Finding the strain along [111] under uniaxial stress that gives MnGaNi2 (Heusler) the wanted volume per atom

At what strain along [111] under uniaxial stress does MnGaNi2 (Heusler) reach a volume per atom of 12.15 Å³, within 0.01 Å³? To find out, I run calculations with SevenNet-0 in SevenNet. For reference, the settings that can be run are -1.5, -0.75, 0, +0.75 and +1.5 %. Values in between cannot be computed directly.

I start at +1.5 %, which gives 12.23 Å³. So far the result is too high. It is known that stretching a crystal usually gives it more volume. That points to 0 % as the next setting, and it gives 12.16 Å³. With this result inside the tolerance, the search is complete after two runs.